Finding a target maximum zone-centre phonon frequency without LO shift among crystals that contain arsenic

The search covers 10 crystals that contain arsenic. Target: a maximum zone-centre phonon frequency without LO shift of 253.28 cm⁻¹, within 20.00 cm⁻¹. Each run is one PBEsol calculation in the unnamed plane-wave code for one candidate.

Here is the mean nearest-neighbour distance for each candidate, taken from earlier calculations.

| candidate | structure | mean nearest-neighbour distance (Å) |
|---|---|---|
| Cd2AsCl | R3m | 2.5953 |
| In6SbAs4P | P3m1 | 2.6322 |
| AlGa2InAs4 | Amm2 | 2.4737 |
| TaGaCd2As4 | Pmm2 | 2.4831 |
| RbKAs2F12 | P-1 | 1.9031 |
| Na3As | P6_3/mmc | 2.9369 |
| LaAl2As2 | P-3m1 | 2.6218 |
| Sc2AsSe | R-3m | 2.6834 |
| GaAs | NiAs type | 2.6623 |
| Ga5InAs2N8 | P-42m | 1.9965 |

Earlier results for crystals that contain arsenic show that a larger mean nearest-neighbour distance mostly goes with a lower maximum zone-centre phonon frequency without LO shift. This guides the choice.

For AlGa2InAs4, the first candidate, the maximum zone-centre phonon frequency without LO shift is 348.23 cm⁻¹.

Above the target. Next candidate: In6SbAs4P, with a larger mean nearest-neighbour distance of 2.6322 Å. Result: 298.58 cm⁻¹.

From a straight line through the two most recent points, a mean nearest-neighbour distance of about 2.7768 Å is expected to meet the target. Among those left, Sc2AsSe (2.6834 Å) is nearest, and its result is 262.97 cm⁻¹.

So the search ends with this crystal, close enough to 253.28 cm⁻¹.